Density of CaBr2 (rutile) as a function of pressure

A series of r2SCAN calculations with VASP was used to identify the pressure at which the density of CaBr2 (rutile) comes to 3.48 g/cm³, within 0.01 g/cm³. Calculations are available only at the following settings: 0, 1, 2 and 3 GPa.

We began at 3 GPa, which yields 3.56 g/cm³.

It is known that pressure raises the density. As the value so far was too high, the search moved to 2 GPa, where the result was 3.48 g/cm³. The tolerance is thus satisfied, and the search terminates after two runs.